The question addressed is which biaxial strain in the (001) plane gives Cs2GeSnBr3Cl3 (Pmmm) a volume per atom of 32.707 Å³ to within 0.200 Å³. The answer comes from a series of PET-OMAD-S+D3(BJ) calculations in UPET. The available settings are -3, -1.5, 0, +1.5 and +3 %, and runs at any other setting are not possible.

The search begins at 0 %, where the calculation gives 31.773 Å³. The value obtained so far is too low. Because stretching a crystal usually gives it more volume, the search moves to +1.5 %, which gives 32.597 Å³. This result lies within the tolerance around the target of 32.707 Å³, so the search stops here after two runs.